To find the biaxial strain in the (001) plane at which the density of RbAuSe (Cmcm) comes to 6.04 g/cm³ (within 0.02 g/cm³), I did a series of PBEsol calculations with VASP 6.6.1. For the setting itself, the options are limited to 0, +1.5, +3 and +4.5 %.

The run at 0 % came first, with 6.26 g/cm³. With the current value too high, and given that stretching a crystal usually lowers its density, the sensible next step was +1.5 %. It produced 6.15 g/cm³.

From a linear estimate through the last two runs, the target should be at about +3.0 %. At +3 %, the nearest available setting, the result was 6.04 g/cm³. With that, the target of 6.04 g/cm³ is met within the tolerance, and the search is done.